**Finding the biaxial strain in the (100) plane that gives MoSeS (Cm) a chosen minimum direct gap**

We want to find the biaxial strain in the (100) plane at which MoSeS (Cm) has a minimum direct gap of 1.183 eV, give or take 0.010 eV. To get there we run optB88-vdW calculations in SIESTA. We took the structures as relaxed with PBE+D3(BJ) and did not relax them again. The list of possible settings is short: -3.6, -2.4, -1.2 and 0 %. Nothing outside that list can be run.

We begin at -1.2 %, which gives 1.217 eV. The result is too high, and we need a second point to know which way to move. At -3.6 % we get 1.083 eV. Since the results at -3.6 % and -1.2 % fall on opposite sides of the target, we go to -2.4 %, between the two. That gives 1.153 eV. The settings -2.4 % and -1.2 % are next to each other, and the target of 1.183 eV falls between their results. Neither is close enough. The better of the two is -2.4 %, giving 1.153 eV. If we join the two results with a straight line, it reaches the target at about -1.8 %.